### Search over share of Ga replaced by Al for a target density in Ga2InAs3 (I-4m2)

At which share of Ga replaced by Al does the density of Ga2InAs3 (I-4m2) come to 5.13 g/cm³, within 0.05 g/cm³? Calculations with PBEsol in SIESTA are used to answer this. Runs are possible at 0, 25, 50, 75 and 100 % only, so the answer has to be one of these settings.

A first run is made at 50 % and gives 4.86 g/cm³. The result lies below the target. To find out which way to move, the next run is made at 75 %, which gives 4.63 g/cm³. The last two runs, joined by a straight line, point to about 21 %. The run is made at 25 %, the nearest available setting, with a result of 5.10 g/cm³. This is within the tolerance, and the search ends after three runs.